This section reports on a search for the biaxial strain in the (010) plane at which Si2GeSnO8 (Pm) attains a band gap of 4.40 eV, with a tolerance of 0.03 eV. All runs use G0W0@PBE in VASP. The structures used here were relaxed beforehand with PBE. Only the settings -2, -1, 0, +1 and +2 % are open to calculation in the present work.

The initial run was made at 0 % and produced 4.05 eV.
To determine the direction of change, given that the value is too low, a second run was made at -2 %. It produced 4.41 eV.
The result is within the tolerance, so no further runs are required.